This memo describes a search for the biaxial strain in the (100) plane at which ZrPtS4 (P2/m) has a density of 5.46 g/cm³, within 0.01 g/cm³. Each run is a calculation with r2SCAN+D3(BJ) in VASP 6.6.1. Only the settings -1, 0, +1 and +2 % can be used for the calculations.

At 0 %, the first calculation gives 5.58 g/cm³. With the result too high, the choice of the next setting follows from the fact that stretching a crystal usually lowers its density. Running +1 % gives 5.51 g/cm³. Drawing a straight line through the last two results gives about +1.7 % for the target. The closest setting that can be run is +2 %. It gives 5.45 g/cm³. The value falls within the tolerance of the target, which completes the search in three runs.